The question is which of 11 crystals of space group R3m reaches a density of 5.6 g/cm³, with a tolerance of 0.1 g/cm³. Candidates are calculated individually with PBE+D3(BJ) in VASP 6.6.1. Each candidate's mean atomic mass is known beforehand and is given in the table below.

| candidate | mean atomic mass (u) |
|---|---|
| As2Te2S | 87 |
| ScNbPS2 | 47 |
| CdHgPCl | 95 |
| Nb3WTe4S4 | 92 |
| LiSbNF | 40 |
| LiYI2F2 | 65 |
| ScCuSbCl | 66 |
| YAlO3 | 33 |
| InTlSe3 | 111 |
| TaSbC2 | 82 |
| As4Te3S3 | 78 |

Among crystals of space group R3m, a higher mean atomic mass has mostly gone with a higher density in earlier results. The choice of candidates follows this trend. Starting with TaSbC2, the result is 7.5 g/cm³. Since the value is above the target, a crystal with a lower mean atomic mass is chosen next. This is LiSbNF (40 u), which gives 4.7 g/cm³. Fitting a straight line to the last two points gives a target mean atomic mass near 53 u. ScNbPS2, with 47 u, is the nearest candidate left and gives 4.2 g/cm³. Against the trend, ScNbPS2 moves the result away from the target. The search continues, with mean atomic mass treated as a guide rather than a rule. Since the value is below the target, a crystal with a higher mean atomic mass is chosen next. This is ScCuSbCl (66 u), which gives 5.1 g/cm³. Joining the two most recent results by a straight line indicates a mean atomic mass of about 77 u. Among those left, As4Te3S3 (78 u) lies nearest and gives 5.6 g/cm³. This crystal meets the target, which ends the search.